We search 13 crystals that contain oxygen for one with a bulk modulus of 95 GPa. A deviation of up to 8 GPa is accepted. Each candidate is calculated in turn with PBEsol in the unnamed code.

The volume per atom of every candidate is known from earlier calculations. It is shown below.

```
candidate                  volume per atom (Å³)
Zn4Si3GeO12 (R3)                          8.694
Li7TaO6 (R3)                              9.150
BaTaO3 (cubic perovskite)                13.488
BaBiAsO6 (P312)                          15.400
NaLi3Nb4O12 (C2)                         12.087
Al2Ga2SnO8 (C2/m)                        11.213
YBi3Se2O4 (Amm2)                         17.905
CuO (P4_2/mmc)                           10.666
HfO2 (fluorite)                          10.693
Ge3Se5O (P1)                             24.383
BaCaNb2O6 (P4/mmm)                       13.062
CaRu2O6 (P-31m)                          12.379
RuO2 (rutile)                            10.278
```

Earlier results for crystals that contain oxygen show a pattern. Those with a larger volume per atom mostly have a lower bulk modulus. This guides our choice among them.

The search begins with YBi3Se2O4, which gives 85 GPa.

The result is too low. The search moves to a smaller volume per atom. The next candidate is BaBiAsO6, at 15.400 Å³. It yields 91 GPa.

This crystal meets the target within the tolerance. No further candidates are needed.